Searching crystals that contain tantalum for a chosen density of states near the Fermi level

Using PBE in Quantum ESPRESSO, we calculate the density of states near the Fermi level of 8 crystals that contain tantalum one at a time until one reaches 0.523 states/eV per atom, within 0.009 states/eV per atom.

We already know the volume per atom of each candidate from previous calculations. The values are as follows.

| candidate | structure | volume per atom (Å³) |
|---|---|---|
| TaWMo2 | Heusler | 16.35 |
| TaNb3C4 | P-6m2 | 13.19 |
| ZrTa2C3 | Immm | 11.72 |
| ZrTaSi2 | Pmmm | 16.96 |
| TaNb2P3 | Immm | 16.33 |
| TaC | zinc blende | 14.09 |
| HfTa2NbN4 | Cmmm | 10.99 |
| HfTa3C4 | Pm-3m | 11.49 |

The choice follows a trend seen in earlier results for crystals that contain tantalum. Those with a larger volume per atom mostly have a higher density of states near the Fermi level.

First we calculate TaWMo2, which gives a density of states near the Fermi level of 0.464 states/eV per atom.

Too low. A larger volume per atom should help, so we try ZrTaSi2 (16.96 Å³) and get 0.527 states/eV per atom.

This crystal meets the requirement, and we end the search.